**Crystals that contain tellurium: selection by band gap**

One of 10 crystals that contain tellurium is to be found whose band gap is 2.47 eV, to within 0.07 eV. PBE0 calculations in VASP 6.6.1 treat one candidate at a time. Before these calculations, each structure was relaxed with PBEsol. Already known for every candidate is its mean atomic mass:

| candidate | mean atomic mass (u) |
|---|---|
| ZnCd3Te4 (P-43m) | 114.1 |
| Hg6TeS5 (P31m) | 124.3 |
| Na4TeO5 (P-1) | 30.0 |
| Zn3Hg3Te5Se (P31m) | 126.2 |
| MnHgTeSe (P3m1) | 115.5 |
| Ni3TeO6 (R3) | 40.0 |
| WMo2TeO12 (P4) | 43.5 |
| CaTe (rock salt) | 83.8 |
| Mg2Be2TeSe3 (R3m) | 53.9 |
| Cd4TeSe2S (P3m1) | 95.9 |

For crystals that contain tellurium, a higher mean atomic mass has mostly gone with a smaller band gap in earlier results, and the choice follows this.

1. First candidate: Ni3TeO6, with 3.14 eV.
2. Too high, so next a crystal with a higher mean atomic mass: Mg2Be2TeSe3, at 53.9 u. It gives 2.53 eV.

This is the crystal sought, and the search stops here after two runs.